Looking through crystals that contain zirconium for a given formation energy

Of 8 crystals that contain zirconium, I want the one whose formation energy is -1.397 eV/atom, within 0.080 eV/atom. Calculations with PBE in VASP 6.6.1 are done for one candidate at a time. For each candidate, the table below lists the mean nearest-neighbour distance from earlier calculations.

\begin{tabular}{lrr}
\hline
candidate & structure & mean nearest-neighbour distance (Å) \\
\hline
Zr2Hf4C3N3 & Pm & 2.28 \\
ZrSb2 & Fddd & 3.10 \\
ZrHfSiN3 & P3m1 & 2.09 \\
ZrHf2O6 & P-3m1 & 2.19 \\
ZrSi & Pnma & 2.61 \\
Zr2GaNi8Ag & R3m & 2.53 \\
ZrTi2VSi4 & Pmm2 & 2.57 \\
ZrGeO4 & Pmn2\_1 & 1.96 \\
\hline
\end{tabular}

For crystals that contain zirconium, those whose mean nearest-neighbour distance is larger have mostly had a formation energy that is higher as well, according to earlier results. That guides which candidate comes next.

1. The first candidate is ZrGeO4, and its formation energy comes out as -2.454 eV/atom.
2. The value falls short, so I move to Zr2Hf4C3N3, where the mean nearest-neighbour distance is larger (2.28 Å). It gives -1.425 eV/atom.

This is the crystal that was looked for, so the search ends here.